# Finding the biaxial strain in the (0001) plane at which HfTi3NbN5 (R3m) reaches a target in-plane stress

At what biaxial strain in the (0001) plane does HfTi3NbN5 (R3m) reach an in-plane stress of -1.285 GPa, within 0.300 GPa? Calculations with SevenNet-0 in SevenNet 0.13.0 can answer that, as follows. The set of settings is fixed at -1, -0.5, +0.5 and +1 %, and runs outside that set are not possible.

At +0.5 % the result is 1.325 GPa.

Here it helps to recall that more stretching needs more tensile stress. The value is currently too high, so the next run uses -0.5 % and gives -1.389 GPa.

This result is close enough to -1.285 GPa, and the search ends after two runs.